# Determination of the biaxial strain in the (0001) plane at which ZnBeSe2 (R3m) attains a specified density

The aim is a density of 4.84 g/cm³ (tolerance 0.01 g/cm³) for ZnBeSe2 (R3m), to be reached by adjusting the biaxial strain in the (0001) plane. All runs are carried out with UPET 0.3.1 at the PET-OMAD-S level. No settings other than 0, +0.5, +1 and +1.5 % are available for runs.

A first calculation is made at 0 %, with the result 4.92 g/cm³. A value that is too high has been obtained up to this point. Given that stretching a crystal usually lowers its density, the next run is made at +0.5 %. The result is 4.88 g/cm³. The last two runs, joined by a straight line, put the target at roughly +1.00 %. The run is made at +1 %, the nearest available setting, and gives 4.85 g/cm³. The target of 4.84 g/cm³ is thus reached at +1 %, with 4.85 g/cm³.